Among 10 crystals that contain iodine, one with a band gap of 1.40 eV ± 0.06 eV is to be found. PBE calculations in the unnamed code are made for one candidate at a time.

For reference, volume per atom is listed below for all candidates, taken from calculations made earlier.

\begin{tabular}{lr}
\hline
candidate & volume per atom (Å³) \\
\hline
Cs2NaPb3I9 (P-3m1) & 52.038 \\
Cs2GaCuI6 (Fm-3m) & 38.792 \\
Cs2AlCuI6 (Fm-3m) & 38.233 \\
Cs2HgPdI3Cl3 (Fmm2) & 39.312 \\
AuTe2I (Pmma) & 32.361 \\
SnP2H5CI3 (Amm2) & 27.261 \\
Cs2InCuI6 (Fm-3m) & 40.912 \\
K3MoI6 (Fm-3m) & 46.385 \\
Cs2LiPb3I9 (P-3m1) & 51.981 \\
CuAu3I4 (R-3m) & 26.603 \\
\hline
\end{tabular}

Among crystals that contain iodine, a larger volume per atom has mostly been found together with a larger band gap in earlier results. The choice of the next candidate was guided by this. Cs2NaPb3I9 is calculated first, and its band gap comes out as 1.52 eV. With the result above the target, Cs2LiPb3I9 is calculated next, as its volume per atom of 51.981 Å³ is smaller. This yields 1.53 eV. The result for Cs2LiPb3I9 moved away from the target, against the rule of thumb, so the volume per atom is not all that counts. The search is continued. With the result above the target, K3MoI6 is calculated next, as its volume per atom of 46.385 Å³ is smaller. This yields 1.40 eV. This crystal matches the target of 1.40 eV within the tolerance and is taken as the result of the search.